## Effect of biaxial strain in the (11-20) plane on the in-plane stress of Mg3ZnO4 (P3m1), with a target value in view

Using rigid-ion Morse in LAMMPS, I look for the biaxial strain in the (11-20) plane at which Mg3ZnO4 (P3m1) reaches an in-plane stress of −1.7 GPa, within 0.3 GPa. The settings I can compute are limited to -3, -1.5, +1.5 and +3 %.

At +3 %, the result is 4.5 GPa. So far the result is too high. Because more stretching needs more tensile stress, the next run used −1.5 %. It gives −1.5 GPa. The value is close enough to −1.7 GPa, so I end the search after two runs.